The goal is a crystal with an effective hole mass of 0.649 mₑ. A deviation of up to 0.070 mₑ is accepted. There are 16 crystals that contain nitrogen to choose from. We calculate them one by one with vdW-DF-C09 in SIESTA 5.4.2. For each candidate, the band gap is known from earlier work. The table collects these results.

```
candidate,structure,band gap (eV)
GeSnN2,Ima2,0.55
YGa5N6,Cm,1.52
LiSiNO,Pca2_1,5.39
YAl3P3N,Cm,1.10
TiSiN2O,Cc,2.55
ScAlN2,P4/mmm,0.64
MgGeN2,R-3m,2.07
SiGe4SnN8,R3m,1.26
Sr3Li4PbN4,I-42m,0.66
ZnSiN2,R3m,0.71
YAl3PN3,Cm,1.23
Ca2TiGeN4,I-4,2.67
YAl3P2N2,Cm,0.74
NaCNO,R3m,4.43
ScGa5N6,Cm,2.04
GaN,wurtzite,1.79
```

In earlier results for crystals that contain nitrogen, the band gap and the effective hole mass mostly rise together. A larger band gap thus points to a larger effective hole mass. This guides the choice.

1. The first candidate is YAl3PN3. Its effective hole mass comes out at 0.401 mₑ.
2. Since the result is too low, YGa5N6 comes next. Its band gap of 1.52 eV is larger. The calculation gives 1.408 mₑ.
3. The result is too high. We turn to a smaller band gap and choose SiGe4SnN8 (1.26 eV). It yields 0.714 mₑ.

The crystal matches the target within the tolerance. The search ends.